**Finding the biaxial strain in the (0001) plane that gives AlN (wurtzite) a chosen minimum optical phonon frequency**

The task is to find the biaxial strain in the (0001) plane at which the minimum optical phonon frequency of AlN (wurtzite) reaches 231 cm⁻¹, within 1 cm⁻¹. Calculations with LDA in VASP answer it. Settings are fixed in advance. They are -2.4, -1.6, -0.8 and 0 %, and runs are possible at these only.

The search starts at −0.8 %. The result is 235 cm⁻¹. The result lies above the target. A second setting is needed to see the trend. At −1.6 %, the value is 232 cm⁻¹. The target is met at −1.6 %, with 232 cm⁻¹. In all, two runs were made.